**Band gap of Mg3CdF8 (Cmmm) as a function of biaxial strain in the (100) plane**

The biaxial strain in the (100) plane at which the band gap of Mg3CdF8 (Cmmm) equals 5.675 eV, to within 0.010 eV, is found by calculations in VASP 6.6.1 with r2SCAN. Before these calculations, the structures were relaxed with PBEsol. The set of settings for which results can be obtained is limited to -1.5, 0, +1.5 and +3 %.

A first calculation at −1.5 % returns 5.757 eV. The first run lies at a limit of the range, and its result is too high. Only one direction is left. The run at +1.5 % gives 5.652 eV. Since the target falls between the values at −1.5 % and +1.5 %, the run at 0 % comes next. The result is 5.711 eV. Between 0 % and +1.5 % there is no further setting, and the target 5.675 eV falls between their results. Neither is within the tolerance. The best available setting is +1.5 %, which gives 5.652 eV. Interpolating linearly gives an estimate of about +0.9 %.